# CdGeH2O4 (Pm): finding the biaxial strain in the (001) plane that gives the wanted in-plane stress

At which biaxial strain in the (001) plane does the in-plane stress of CdGeH2O4 (Pm) reach 2.03 GPa, within 0.20 GPa? I answered this with MACE-MPA-0 calculations in MACE. The only settings available for runs are -1, -0.5, +0.5 and +1 %.

Starting at +0.5 %, I get 1.01 GPa.
The result so far is too low. Since more stretching needs more tensile stress, I moved to +1 %, which gives 1.99 GPa.
The target of 2.03 GPa is met within the tolerance, and the search stops.